Biaxial strain in the (0001) plane required for a given volume per atom in Mn3SnN (R-3m)

Calculations with PBE in VASP locate the biaxial strain in the (0001) plane that brings the volume per atom of Mn3SnN (R-3m) to 12.74 Å³, within 0.01 Å³. Results are available solely for 0, +0.5, +1 and +1.5 %.

At 0 % the result is 12.65 Å³. The value so far is too low. Since stretching a crystal usually gives it more volume, the next run uses +1 %, which gives 12.84 Å³. A straight line through the last two runs reaches the target at about +0.47 %, and the nearest available setting, +0.5 %, gives 12.75 Å³. The result matches the target of 12.74 Å³ within the tolerance, so the search ends after three runs.